This section follows a search through 8 crystals that contain silver for an electronic permittivity of 4.2, with a tolerance of 0.1, where each candidate was calculated in turn with r2SCAN+D4 in the unnamed code. Each structure entered these calculations after a prior relaxation with r2SCAN.

Known from earlier work, the band gap of each candidate appears in the table below.

| candidate | structure | band gap (eV) |
|---|---|---|
| CuAg2Se3C3N3 | Cm | 2.0 |
| CuAg2Se2C3SN3 | Cm | 2.2 |
| Ba2CuAgO3 | Cm | 1.9 |
| AlAgO2 | R-3m | 1.9 |
| AlGaAg2S4 | I-4 | 2.0 |
| Ba2Ag2O3 | C2/m | 2.1 |
| CuAg2C3S3N3 | Cm | 2.4 |
| CuAg2SeC3S2N3 | Cm | 2.3 |

For crystals that contain silver, previous results indicate that the electronic permittivity is mostly lower when the band gap is larger, and the search made use of this.

The first candidate is CuAg2Se2C3SN3, whose electronic permittivity comes out as 3.8. Being too low, the result leads to Ba2Ag2O3, a candidate with a smaller band gap of 2.1 eV. Its calculation gives 4.2. This is the crystal the search was looking for, so no further candidates were examined.